Among 9 crystals that contain tin, we look for one whose maximum zone-centre phonon frequency without LO shift equals 245 cm⁻¹ within 20 cm⁻¹. UPET calculates the maximum zone-centre phonon frequency without LO shift at the PET-OMat-S level for one candidate at a time. For each candidate, the mean nearest-neighbour distance is known from earlier calculations and appears in the following table.

```
candidate	mean nearest-neighbour distance (Å)
SiGeSnN4 (P2_1/m)	1.8161
InCu6Sn (Fm-3m)	2.7308
GeSnPb6 (P-42m)	2.8852
CdGe2SnP4 (I-4)	2.4501
CdSnTeS (P4/mmm)	2.8864
Cs2SnBr6 (Fm-3m)	2.9527
CsYSn2O6 (P4/mmm)	2.2165
NiPdSn8 (C222)	2.7520
TiGeSnC (Pmm2)	2.2200
```

Within crystals that contain tin, a larger mean nearest-neighbour distance mostly means a lower maximum zone-centre phonon frequency without LO shift, as earlier results show. This trend steers the selection.

The first calculation, for NiPdSn8, returns a maximum zone-centre phonon frequency without LO shift of 169 cm⁻¹. Below target. Next comes InCu6Sn, with a smaller mean nearest-neighbour distance (2.7308 Å), and the result is 212 cm⁻¹. Too low. The next choice is TiGeSnC, with a smaller mean nearest-neighbour distance of 2.2200 Å, and it returns 578 cm⁻¹. Above target. Next comes CdGe2SnP4, with a larger mean nearest-neighbour distance (2.4501 Å), and the result is 322 cm⁻¹. The search ends without a match. The results so far and the search rule put the wanted crystal at a mean nearest-neighbour distance between 2.4501 Å and 2.7308 Å, but no untried candidate falls in that range. The closest result belongs to InCu6Sn, at 212 cm⁻¹.